Among 12 sheets that contain iodine, we look for an electron affinity of 2.503 eV within 0.090 eV, computing each candidate with r2SCAN in VASP. We first relax all structures with PBEsol and then run the calculations on them. The table below lists the band gap of each candidate from earlier calculations.

| candidate | band gap (eV) |
|---|---|
| Na2ReI6 | 1.6 |
| NbSI2 | 0.7 |
| InI | 2.3 |
| Sb2PICl2 | 1.2 |
| BiSbI6 | 2.6 |
| TaSeSI2 | 1.6 |
| GeI2 | 2.4 |
| CaMg2I6 | 4.2 |
| Ge2IBr3 | 2.4 |
| NbI2O | 1.2 |
| Na2ReI4Br2 | 1.6 |
| Na2ReI3Br3 | 1.7 |

Among sheets that contain iodine, a larger band gap has mostly gone together with a smaller electron affinity in earlier results, and the search makes use of this.

The search opens with NbI2O. Its electron affinity is 4.258 eV. Since the result is too high, we go to a larger band gap: BiSbI6, at 2.6 eV, gives 3.775 eV. The result lies above the target. We move to a larger band gap and choose CaMg2I6 (4.2 eV), which yields 2.534 eV. This crystal matches the target of 2.503 eV, and the search stops after three runs.